We search for the biaxial strain in the (001) plane that sets the in-plane stress of Co3S4 (Fd-3m) to 2.42 GPa within 0.50 GPa. Each run uses PET-MAD-S 1.6 in UPET 0.3.1. Calculations are available only at -2, -1, +1 and +2 %.

The initial setting is +2 %. It yields 4.49 GPa. The current result is too high. It is known that more stretching needs more tensile stress. This points to -1 %, which yields -2.65 GPa. A straight line through the last two runs reaches the target near +1.1 %. The nearest available setting is +1 %. It gives 2.38 GPa. This is within the tolerance, so no further run is needed.